Here the goal is a lattice parameter a of 5.68 Å for AgBr (rock salt), within 0.01 Å, and the setting to vary is share of Ag replaced by Li. All runs use PBEsol in Quantum ESPRESSO. Settings other than 0, 25, 75 and 100 % could not be run, so only those values are covered.

At 75 %, the first calculation comes out at 5.54 Å. That is too low, and one run doesn't show which way to go, so the second run is at 0 %. It gives 5.68 Å. That is within tolerance of the target, so the search stops here.